We look for a minimum direct gap of 2.669 eV, within 0.070 eV, among 9 crystals of space group P-3m1 that contain carbon, calculating one candidate at a time with PBEsol in the unnamed code.

The table below lists the volume per atom of every candidate, taken from earlier calculations.

```
candidate  volume per atom (Å³)
Rb2PdC2                   25.79
Cs2PdC2                   28.28
SiCO4                     13.71
Y2CN2O2                   13.66
Na2PdC2                   17.91
Hf2CN4                    12.14
K2PdC2                    23.42
K2PtC2                    23.39
SiC5                       7.18
```

Among crystals of space group P-3m1 that contain carbon, a larger volume per atom mostly goes with a smaller minimum direct gap, according to earlier results. This helps us choose.

1. First comes SiCO4: 2.048 eV.
2. Since the value is too low, the next candidate has a smaller volume per atom: Hf2CN4 with 12.14 Å³, giving 2.656 eV.

That is close enough to the target of 2.669 eV, so this crystal is the answer.